## Looking through crystals that contain lithium for a given bulk modulus

This section describes a search among 9 crystals that contain lithium for a bulk modulus of 74 GPa, allowing 2 GPa. Candidates are calculated one at a time with PBEsol in SIESTA.

Earlier calculations provide the mean nearest-neighbour distance of every candidate. These values are collected in the following table.

```json
[
  {"candidate": "Li3BiO4", "structure": "I-42m", "mean nearest-neighbour distance (Å)": 1.987},
  {"candidate": "Li4Mg3Bi", "structure": "Im-3m", "mean nearest-neighbour distance (Å)": 2.968},
  {"candidate": "Li3Sb", "structure": "P6_3/mmc", "mean nearest-neighbour distance (Å)": 2.695},
  {"candidate": "Li2TaSbO6", "structure": "R3", "mean nearest-neighbour distance (Å)": 1.971},
  {"candidate": "LiAg3O2", "structure": "R-3m", "mean nearest-neighbour distance (Å)": 1.922},
  {"candidate": "Li2InAu", "structure": "F-43m", "mean nearest-neighbour distance (Å)": 2.799},
  {"candidate": "Li4AgCl5", "structure": "I4/mmm", "mean nearest-neighbour distance (Å)": 2.536},
  {"candidate": "LiCuSi", "structure": "P-62m", "mean nearest-neighbour distance (Å)": 2.452},
  {"candidate": "Li2AlRu", "structure": "F-43m", "mean nearest-neighbour distance (Å)": 2.583}
]
```

For crystals that contain lithium, earlier results indicate that the bulk modulus is mostly lower where the mean nearest-neighbour distance is larger. The choice of candidates follows this trend.

For Li2InAu, the first candidate, the calculation yields 67 GPa.

To raise the value, the next candidate is Li3Sb, with a smaller mean nearest-neighbour distance, namely 2.695 Å. Its result is 28 GPa.

Contrary to the rule of thumb, Li3Sb takes us further from the target. The mean nearest-neighbour distance evidently does not decide the matter alone, and we continue. We are below the target, so a crystal with a smaller mean nearest-neighbour distance comes next. For Li3BiO4, with 1.987 Å, the value is 56 GPa.

Since the value is too low, we choose LiAg3O2, which has a smaller mean nearest-neighbour distance of 1.922 Å. The calculation yields 73 GPa.

With 73 GPa, LiAg3O2 lies within the tolerance, and the search ends after four runs.